The aim is to find, among 10 crystals of space group P4mm, one with a longitudinal speed of sound of 5.5 km/s, within 0.1 km/s. Candidates are calculated one at a time with SevenNet-l3i5 in SevenNet.

From earlier calculations, the volume per atom is known for every candidate:

| candidate | volume per atom (Å³) |
|---|---|
| CaTaNO2 | 13.5 |
| MnAlCoCu | 12.2 |
| MnFeCo3Ni3 | 10.9 |
| Fe2Pd3Pt3 | 14.9 |
| SmB5C | 9.7 |
| SrTaNO2 | 13.7 |
| BaTaNO2 | 14.5 |
| Sr2Cu2SeSF2 | 17.9 |
| CsKHCl | 34.1 |
| AlCoAgPt | 14.2 |

Among crystals of space group P4mm, a larger volume per atom has mostly gone with a lower longitudinal speed of sound in earlier results. The search uses this as a guide. Starting with CsKHCl, the longitudinal speed of sound comes out as 3.2 km/s. Sr2Cu2SeSF2 follows, as its volume per atom of 17.9 Å³ is smaller and the last result was too low. The result is 4.3 km/s. Since the result is too low, SmB5C is chosen for its smaller volume per atom (9.7 Å³). It gives 6.8 km/s. Using a straight line through the last two results, the target volume per atom is about 14.0 Å³. Among the remaining candidates AlCoAgPt is closest, at 14.2 Å³, and yields 4.7 km/s. From a linear estimate through the last two results, the target lies near a volume per atom of 12.5 Å³. The closest remaining candidate is MnAlCoCu, at 12.2 Å³, giving 5.5 km/s. The search is complete, since this crystal's result is within the tolerance.